The question here is which of 10 crystals of space group P-62m that contain platinum has a transverse speed of sound of 1.966 km/s, within 0.050 km/s. The transverse speed of sound is calculated one candidate at a time with PET-OMat-S in UPET. The following table shows the mean nearest-neighbour distance of the candidates, which is known from earlier calculations.

\begin{tabular}{lr}
\hline
candidate & mean nearest-neighbour distance (Å) \\
\hline
YGaPt & 2.79 \\
GaPt2 & 2.66 \\
Pd3Pt3Si2Ge & 2.46 \\
YMgPt & 2.85 \\
YAlPt & 2.78 \\
ThPtPb & 3.00 \\
VPtSi & 2.45 \\
PdPtSi & 2.45 \\
Sc3Al3Ga2Pt & 2.68 \\
Ti3Pt3Si2Ge & 2.51 \\
\hline
\end{tabular}

For crystals of space group P-62m that contain platinum, previous calculations suggest that a larger mean nearest-neighbour distance usually goes together with a smaller value of the transverse speed of sound. The search made use of this trend.

The search starts with PdPtSi, which gives 2.053 km/s. The value is too high. The next choice is therefore Pd3Pt3Si2Ge, which has a larger mean nearest-neighbour distance of 2.46 Å, and its result is 1.943 km/s. With this value inside the tolerance, this crystal is the one that was looked for.